Searching over the biaxial strain in the (001) plane for a target band gap in In2SeS (Pmn2_1)

At what biaxial strain in the (001) plane does the band gap of In2SeS (Pmn2_1) reach 1.122 eV, to within 0.020 eV? We answer this with calculations using PBE+D3 in SIESTA. Structural relaxation was done beforehand, with r2SCAN. The set of available settings is limited to -1.6, -0.8, 0, +0.8 and +1.6 %.

The first calculation is made at 0 % and gives 1.243 eV. This is too high. With only one run it is not clear which way to go, so a second run is made at +0.8 %. It gives 1.317 eV. A linear estimate from the last two runs puts the target at about -1.31 %. The nearest setting we can use is -1.6 %, giving 1.062 eV. From a straight line through the two most recent points, the target lies near -1.04 %. At -0.8 %, the nearest available setting, the result is 1.156 eV. Neither -1.6 % nor -0.8 % gives a result within the tolerance, even though the target of 1.122 eV lies between them and they are adjacent settings. The closest result is that of -0.8 %, namely 1.156 eV, and a linear estimate places the target at about -1.09 %.

For reference, all of the runs are collected in the following table in the order they were made.

| strain (%) | band gap (eV) |
|---|---|
| 0 | 1.243 |
| 0.8 | 1.317 |
| -1.6 | 1.062 |
| -0.8 | 1.156 |